Here the search runs over 9 crystals of space group P3m1: the aim is a mean nearest-neighbour distance of 2.5531 Å, within 0.0100 Å, and each candidate is calculated on its own with PET-OMat-S in UPET.

Each candidate comes with a known mean atomic mass, listed here:

| candidate | mean atomic mass (u) |
|---|---|
| Al2InSb2As | 81.20 |
| AlGa2As3 | 65.20 |
| AlNi2Cu | 51.98 |
| Fe3CoAu2 | 103.40 |
| SiGe3Sn2 | 80.57 |
| Ti3NbAl2C2 | 39.31 |
| Si2Ge3C | 47.68 |
| Si7Ge5 | 46.65 |
| TiWSiC3 | 49.30 |

Among crystals of space group P3m1, a higher mean atomic mass has usually gone hand in hand with a larger mean nearest-neighbour distance. That pattern steers the search.

The first candidate is TiWSiC3, with a mean nearest-neighbour distance of 1.9627 Å. The last result is too low. Going to a higher mean atomic mass means Fe3CoAu2, with 103.40 u, and its result is 2.5482 Å. This crystal is the one the search set out to find.